You wanted to know what biaxial strain in the (001) plane brings the band gap of Li2CdSiSe4 (I-4) to 2.28 eV, give or take 0.01 eV. I ran PBEsol calculations in GPAW 26.7.0 to find out. Bear in mind that the only settings available for runs are -1.2, 0, +1.2 and +2.4 %.

A first calculation at 0 % came out at 2.36 eV. That is above the target. To see which way the value moves, a second run was needed, and at +1.2 % it gave 2.32 eV. Drawing a straight line through the last two results gives about +2.4 % for the target. The closest setting I could use was +2.4 %, and there the result was 2.28 eV. That falls within the tolerance, so no further runs were needed.